### Selecting among crystals with the cubic perovskite structure by Young's modulus

Among 11 crystals with the cubic perovskite structure, we searched for one with a Young's modulus of 12 GPa, within 3 GPa, calculating the Young's modulus with PET-MAD-S 1.6 in UPET for one candidate at a time.

For each candidate, the mean nearest-neighbour distance had been obtained in earlier calculations. These values are shown below.

| candidate | mean nearest-neighbour distance (Å) |
|---|---|
| LiPbBr3 | 3.191 |
| LiSrH3 | 2.058 |
| CsMgF3 | 2.269 |
| NaMgF3 | 2.104 |
| RbMgF3 | 2.196 |
| CsSrF3 | 2.579 |
| PbTiO3 | 2.130 |
| MgAuF3 | 2.132 |
| CsSnF3 | 2.560 |
| LiCdF3 | 2.348 |
| KMgF3 | 2.152 |

Previous results on crystals with the cubic perovskite structure showed the mean nearest-neighbour distance and the Young's modulus mostly moving in opposite directions, those with a larger mean nearest-neighbour distance having a lower Young's modulus. This guided the search.

1. First, 56 GPa was obtained for CsSrF3.
2. This result was too high, so a crystal with a larger mean nearest-neighbour distance was taken next: LiPbBr3, with 3.191 Å, gave 14 GPa.

This crystal was accordingly the one sought, and no further candidates were examined after two runs.